Problem: among 13 crystals of space group Cm that contain oxygen, find one with a band gap within 0.090 eV of 3.939 eV. Method: rSCAN, in GPAW 26.7.0, calculating one candidate after another. A relaxation with PBEsol preceded these calculations and provided the crystal structures. To guide the search, we use the mean atomic mass of each candidate, which is already available:

\begin{tabular}{lr}
\hline
candidate & mean atomic mass (u) \\
\hline
Ga3InO6 & 42.00 \\
ScGa3O6 & 35.01 \\
Ba3TiAl2O8 & 45.84 \\
Ba3HfAl2O8 & 55.17 \\
Sc3InO6 & 34.57 \\
KPH2SO3 & 19.02 \\
ScGa2InO6 & 39.52 \\
AlGa3O6 & 33.21 \\
AlGaIn2O6 & 42.23 \\
La4LuYO9 & 64.23 \\
Na4SiGeO6 & 24.06 \\
LuGa2InO6 & 52.52 \\
KLaC2O6 & 29.80 \\
\hline
\end{tabular}

Earlier calculations on crystals of space group Cm that contain oxygen show that the band gap mostly decreases as the mean atomic mass increases. This rule, which we apply only to crystals of space group Cm that contain oxygen, guides the choice. Our first choice is AlGaIn2O6, which gives 2.390 eV. The value falls short, which points to a crystal with a lower mean atomic mass. For Na4SiGeO6 (mean atomic mass 24.06 u) the calculation yields 3.968 eV. That matches the target of 3.939 eV, and the search is complete.